Determination of the share of Te replaced by Se at which GaInTe2 (P2/m) attains a prescribed density

Calculations with PBE, performed with VASP 6.6.1, are used to establish at which share of Te replaced by Se the density of GaInTe2 (P2/m) comes to 6.33 g/cm³ within 0.02 g/cm³. The settings open to calculation are restricted to 0, 16.7, 50, 83.3 and 100 %.

The starting point is 50 %, for which 6.12 g/cm³ is found.

Because the value is too low and the direction of the required change is not yet known, a second calculation is performed at 0 %. The result is 6.39 g/cm³.

From a straight line through the two most recent results, the target is expected at about 11 %. At 16.7 %, the closest setting available, 6.32 g/cm³ is obtained.

Since this falls within the tolerance, the search is complete, three runs having been made.